**Target maximum zone-centre phonon frequency without LO shift of ScAlN2 (P4/mmm) and the biaxial strain in the (001) plane that yields it**

This section determines the biaxial strain in the (001) plane that gives ScAlN2 (P4/mmm) a maximum zone-centre phonon frequency without LO shift of 631.50 cm⁻¹, within 2.00 cm⁻¹, from PBEsol calculations in VASP. The available settings are limited to -2.4, -1.2, 0, +1.2 and +2.4 %.

At -1.2 %, the first calculation yields 621.49 cm⁻¹. This is too low, and a single run does not show which way to go, so we add a run at -2.4 %. It gives 612.69 cm⁻¹. The last two runs define a straight line that meets the target at about +0.2 %. We therefore calculate at 0 %, the nearest option, which gives 630.38 cm⁻¹. This satisfies the tolerance, and the search concludes.

The table below lists all runs described above in the order in which we performed them.

```
strain (%)	max. phonon at Γ, no LO shift (cm⁻¹)
-1.2	621.49
-2.4	612.69
0	630.38
```